Which pressure gives MgO (rock salt) a lattice parameter a of 4.1497 Å within 0.0020 Å? Runs with r2SCAN+D4 in VASP answer this. Only the settings 0, 1.5, 3 and 4.5 GPa are available for runs.

At 0 GPa the value is 4.1847 Å. As pressure usually shortens the lattice parameters, a value that is too high points to 3 GPa. That run gives 4.1614 Å. A straight line through the last two results points to about 4.5 GPa. The nearest setting, 4.5 GPa, gives 4.1504 Å. That matches 4.1497 Å within tolerance, and the search stops here, after three runs.